### Finding a crystal with a chosen electron affinity among sheets that contain selenium

For a set of 8 sheets that contain selenium, the task is to find one with an electron affinity of 4.158 eV, within 0.050 eV. Candidates are calculated one by one with rev-vdW-DF2 in VASP. The crystal structures had been relaxed with PBE+D3(BJ) before these calculations.

The table below lists the band gap of every candidate, taken from earlier calculations.

```
candidate,form,band gap (eV)
HfSe2,3 layers,0.37
InSe,2 layers,0.95
GeAsSe,2 layers,1.60
WMoSe4,single layer,1.52
ReSeS,2 layers,1.26
Bi2Te2Se,3 layers,0.36
GaSe,single layer,1.95
ZrHf3Se7S,2 layers,0.38
```

Among sheets that contain selenium, a larger band gap has mostly come with a smaller electron affinity in earlier results. The search used this to decide which candidate to try. The first candidate is InSe, and its electron affinity comes out as 4.862 eV. Because this is too high, we move to a larger band gap and calculate GeAsSe, whose band gap is 1.60 eV. This gives 4.151 eV. GeAsSe reaches the target with 4.151 eV, and the search stops after two runs.